**Screening crystals of space group P3m1 that contain nitrogen for a target density of states near the Fermi level**

Among 13 crystals of space group P3m1 that contain nitrogen, a crystal with a density of states near the Fermi level of 0.16 states/eV per atom, within 0.01 states/eV per atom, is sought. Each candidate is calculated in turn with PBEsol using Quantum ESPRESSO. Previously calculated values of volume per atom are as follows.

```
candidate  volume per atom (Å³)
HfTiCrN3                    9.7
Ta2Nb2CN3                  10.8
Ga4AsN3                    13.7
HfMo2CN2                   10.5
AlBPN                      11.4
NbCrCN                      9.5
B2AsN                       9.7
AlWCN                      11.7
ZrHfNbN3                   11.2
CrRu2WN4                    9.6
Hf2NbCN2                   11.3
Hf2TiCN2                   11.0
TiW3C2N2                   10.1
```

In earlier results for crystals of space group P3m1 that contain nitrogen, the density of states near the Fermi level is mostly lower when the volume per atom is larger. This relation is used to select the next candidate. The search starts with HfTiCrN3, which gives 0.37 states/eV per atom. With the result too high, the search turns to a larger volume per atom. Hf2NbCN2, with 11.3 Å³, gives 0.29 states/eV per atom. The value lies above the target, so AlWCN, whose volume per atom is larger at 11.7 Å³, is calculated next. It gives 0.24 states/eV per atom. This is above the target, so the next candidate has a larger volume per atom: Ga4AsN3, with a volume per atom of 13.7 Å³. It gives 0.16 states/eV per atom. This lies inside the tolerance, which identifies this crystal as the one sought.